### Matching a target transverse speed of sound within crystals that contain arsenic

This search covered 10 crystals that contain arsenic and sought a transverse speed of sound of 1.775 km/s, within 0.040 km/s. Each candidate was calculated individually with PET-OMAD-S using UPET. The mean atomic mass, already known for every candidate, is listed in the following table.

```
candidate           mean atomic mass (u)
AlIn2SbAs2 (I-4m2)                 88.04
Sr3Zn6Sb5As (P31m)                 89.26
GaInBiAs (R3m)                    117.11
Al2In4Sb2AsP3 (Cm)                 77.05
In5As2P2N (R3m)                    79.99
Zn4SiSn3As8 (C2)                   77.82
PdPtSbAs (P3m1)                   124.55
Ga3InB2As6 (P3m1)                  66.26
Mg2Ge2SbAs2P (C2)                  62.06
Mo2BAs (P-6m2)                     69.41
```

Among crystals that contain arsenic, a higher mean atomic mass had mostly gone with a lower transverse speed of sound in earlier results, and this was used to select the next candidate. The calculation for Mo2BAs, the first candidate, yielded 4.005 km/s. Since the value exceeded the target, the next candidate was chosen with a higher mean atomic mass. The calculation for PdPtSbAs (124.55 u) yielded 1.278 km/s. A linear estimate based on the last two results gave a mean atomic mass of about 114.50 u. The candidate GaInBiAs, with 117.11 u, was closest and resulted in 1.764 km/s. This value fell within the tolerance, so the crystal was accepted and the search was concluded.